I want the static permittivity of ZrPI (P3m1) to come to 18.27, within 0.07, and I search for the share of Zr replaced by Hf that achieves this with PBE+D3(BJ) calculations in the unnamed code. Runs are available at 0, 25, 50, 75 and 100 % and at no other setting.

I begin with 75 %, which yields 18.63. This is too high, and one run does not tell me which way to go. So I make a second run at 25 %, which gives 19.35. A straight line through the last two runs reaches the target at about 100 %. The nearest setting available is 100 %, and it gives 18.27. That is within the tolerance, which ends the search.